What strain along [010] under uniaxial stress puts the volume per atom of AlIn4P5 (Cm) at 24.29 Å³? Within 0.01 Å³ is good enough. We try settings one by one with PBEsol in VASP. We can't pick any setting we like. We can run at -2.25, -1.5, -0.75 and 0 %, and only there.

The first run is at -0.75 %, and it gives 24.21 Å³.

Our value is too low. Because stretching a crystal usually gives it more volume, the next step is 0 %. It gives 24.29 Å³.

That is within the tolerance. We stop here.